## Screening crystals that contain gallium by volume per atom

The question is which of 11 crystals that contain gallium has a volume per atom of 23.1 Å³, to within 0.5 Å³. The volume per atom is calculated for one candidate at a time with VASP 6.6.1 at the LDA level.

For each candidate, the mean atomic mass is available beforehand, as shown below.

\begin{tabular}{lrr}
\hline
candidate & structure & mean atomic mass (u) \\
\hline
GaInAsP & R3m & 73 \\
Ga3SbP2 & Imm2 & 65 \\
GaIn3Te4 & I422 & 116 \\
NaZn2Ga2 & I4/mmm & 59 \\
Al2Ga2PN3 & I-42m & 33 \\
Al2GaIn3N6 & P31m & 46 \\
Sc3GaO6 & R-3 & 30 \\
GaAlN2 & P-6m2 & 31 \\
Ga2IrRu & P4/mmm & 108 \\
GaIn2S4 & P3m1 & 61 \\
Al2Ga3InN6 & Cm & 38 \\
\hline
\end{tabular}

Earlier results for crystals that contain gallium show that those with a higher mean atomic mass mostly have a larger volume per atom, and this guides the choice of candidate.

The calculation for NaZn2Ga2, the first candidate, yields 17.6 Å³.

The value lies below the target, and GaInAsP, whose mean atomic mass of 73 u is higher, is tried next. The result is 23.5 Å³.

This crystal therefore meets the requirement, and the search is complete.